Using VASP 6.6.1 at the r2SCAN level, we searched for the biaxial strain in the (0001) plane giving Ga5As4P (R3m) a band gap of 0.94 eV, within 0.02 eV. The geometries used here come from an earlier relaxation with PBEsol. Calculations can only be run at the following settings: 0, +0.5, +1 and +1.5 %.

We started at +0.5 %, which gives 1.10 eV. That is too high, and one run does not show which way to go, so we tried +1.5 % next, which gives 0.90 eV. Since +0.5 % and +1.5 % bracket the target, the next run is at +1 %, which gives 1.00 eV. The search ends without a match. The results for +1 % and +1.5 %, which are neighbours, bracket 0.94 eV, yet both fall outside the tolerance. +1.5 % comes closest with 0.90 eV. Linear interpolation puts the target at about +1.30 %.